This search looks for the strain along [100] under uniaxial stress that brings the maximum zone-centre phonon frequency without LO shift of Ba2NbGaO6 (P4/mmm) to 641.9 cm⁻¹, within 0.5 cm⁻¹, using MACE-MPA-0 in MACE. Calculations are available at -2.4, -1.6, -0.8 and 0 % and at no other settings.

First run at 0 % gives 652.2 cm⁻¹.

The first run used an extreme setting and gave a value that is too high, so only settings on one side remain. Next is -1.6 %, which gives 645.1 cm⁻¹.

By a straight line through the last two points, the target lies at about -2.32 %. The run at -2.4 %, the closest setting available, gives 641.6 cm⁻¹.

Close enough to 641.9 cm⁻¹, and the search stops here.